# Finding the strain along [001] under uniaxial stress at which MgZn2O3 (Cc) reaches a set volume per atom

The task is to find the strain along [001] under uniaxial stress at which MgZn2O3 (Cc) has a volume per atom of 12.241 Å³, to within 0.009 Å³. I use MACE-MPA-0 in MACE for the runs. The workflow only runs at a fixed set of settings, so I can choose among -4.5, -3, -1.5 and 0 % and no other values.

At −3 %, the first calculation yields 12.177 Å³. The value so far is too low. Since stretching a crystal usually gives it more volume, I moved to −1.5 %, which gave 12.239 Å³. This result is close enough to the target of 12.241 Å³, and I end the search after two runs.